The task is to find a biaxial strain in the (001) plane for InCu7O4 (C2/m). At that biaxial strain in the (001) plane, the volume per atom should be 14.547 Å³, within 0.008 Å³. Calculations with MACE-MPA-0 in MACE answer this. The settings at which a calculation may be performed are restricted to 0, +0.75, +1.5 and +2.25 %.

The search begins at +1.5 %. There the value is 14.526 Å³.

So far the result was too low. It is known that stretching a crystal usually gives it more volume. That pointed to +2.25 % as the next setting. The run gave 14.564 Å³. No setting meets the target of 14.547 Å³. The target lies between the results for +1.5 % and +2.25 %. These two settings are neighbours. Neither result is within the tolerance. The closest is +2.25 %, at 14.564 Å³. A straight line between the two results reaches 14.547 Å³ at about +1.91 %.